## Finding the thickness of a film with (010) faces that gives Cd4TeSeS2 (Cm) a chosen minimum direct gap

The question is which thickness of a film with (010) faces brings the minimum direct gap of Cd4TeSeS2 (Cm) to 1.768 eV, within 0.040 eV. Calculations with r2SCAN in GPAW answer it. The available settings are 4.3, 6.4, 8.6 and 10.7 Å. No others can be run.

Starting at 4.3 Å yields 2.640 eV. The first setting lay at the edge of the range. The resulting value was too high. The search could only continue in one direction. It continued with 8.6 Å. The value there is 1.948 eV. Right direction, too small a step. The next setting is 10.7 Å. It yields 1.779 eV. This is close enough to 1.768 eV. The search is complete.